### Worked example: choosing from crystals that contain gallium by refractive index

We are given 15 crystals that contain gallium and wish to find one whose refractive index lies within 0.05 of 2.81. The refractive index is computed for a single candidate at a time, with PBE in VASP.

From earlier calculations, the band gap of each candidate is already known, as listed below.

| candidate | structure | band gap (eV) |
|---|---|---|
| YGaN2 | P-4m2 | 0.4 |
| TiTaGaO6 | P4_2nm | 1.8 |
| AlGaB2N4 | Pm | 3.8 |
| Al3GaS6 | R3 | 1.9 |
| GaP | zinc blende | 1.6 |
| ScAlGa2N4 | P-42m | 2.4 |
| CsGaF4 | I-4m2 | 5.5 |
| YAlGaN3 | Cm | 2.4 |
| GaAgO2 | P6_3/mmc | 0.6 |
| YAlGaN3 | Imm2 | 1.4 |
| AlGaO3 | R3c | 3.6 |
| GaBO3 | R-3c | 3.8 |
| Al5GaAs5P | Pmm2 | 1.3 |
| Al3Ga3AsP5 | Pmm2 | 1.4 |
| AlGa2P3 | Cmc2_1 | 1.6 |

Earlier results for crystals that contain gallium show that those with a larger band gap mostly have a lower refractive index. We use this to guide the choice.

Starting with GaBO3, the calculation gives 1.93. The result is below the target. The next candidate should have a smaller band gap, and YAlGaN3 (Imm2), at 1.4 eV, gives 2.90. Too high, so a larger band gap is wanted. We take GaP (1.6 eV), which yields 3.26. The result for GaP moved away from the target, against the rule of thumb, so the band gap is not all that counts. The search goes on. To bring the value down, we move to ScAlGa2N4, whose band gap of 2.4 eV is larger. Its result is 2.45. A straight line through the last two results puts the target at a band gap of about 2.0 eV. Of the candidates left, Al3GaS6 (1.9 eV) comes nearest, and it gives 2.83. So this is the crystal we were seeking, and no further candidates need be examined.